Here the candidates are 14 ruthenium-doped crystals, and the target is a substitution energy of 2.879 eV within 0.300 eV. We compute it with r2SCAN+rVV10 in the unnamed plane-wave code for one crystal at a time. The table below lists the distance to the site's neighbours for each candidate, taken from earlier calculations.

| candidate | crystal structure | defect | mean distance to neighbours (Å) |
|---|---|---|---|
| ZnS | P6_3mc | Ru-doped, cell of 32 atoms | 2.338 |
| HfSiO4 | I4_1/amd | Ru-doped, cell of 48 atoms | 2.208 |
| Rh | fcc | Ru-doped, cell of 27 atoms | 2.658 |
| PtSe2 | CdI2 type | Ru-doped, cell of 27 atoms | 2.481 |
| Ir5Sn7 | I4mm | Ru-doped, cell of 36 atoms | 2.730 |
| Ir3W | P6_3/mmc | Ru-doped, cell of 24 atoms | 2.716 |
| LiLa2FeO6 | R-3 | Ru-doped, cell of 40 atoms | 1.932 |
| FeNi3 | Cu3Au type | Ru-doped, cell of 32 atoms | 2.507 |
| ThOs2Si2 | I4/mmm | Ru-doped, cell of 25 atoms | 2.394 |
| Cu2ZnSnS4 | I-42m | Ru-doped, cell of 40 atoms | 2.251 |
| PbSe | rock salt | Ru-doped, cell of 54 atoms | 2.623 |
| InP | zinc blende | Ru-doped, cell of 32 atoms | 2.275 |
| Ta5NbN6 | Cm | Ru-doped, cell of 24 atoms | 2.300 |
| Ta2O5 | Cmmm | Ru-doped, cell of 28 atoms | 1.941 |

Previous results for ruthenium-doped crystals indicate that the substitution energy is mostly lower when the distance to the site's neighbours is larger. That helps us choose among the candidates.

The first candidate is Ru-doped HfSiO4, and its substitution energy comes out as 11.028 eV.

The value exceeds the target. Next is Ru-doped Ir3W, with a larger distance to the site's neighbours, namely 2.716 Å. The calculation gives −0.057 eV.

Drawing a straight line through the last two results, we expect the target at a distance to the site's neighbours of roughly 2.581 Å. We take Ru-doped PbSe (2.623 Å) and obtain 2.977 eV.

The search ends here, since this is the crystal we wanted.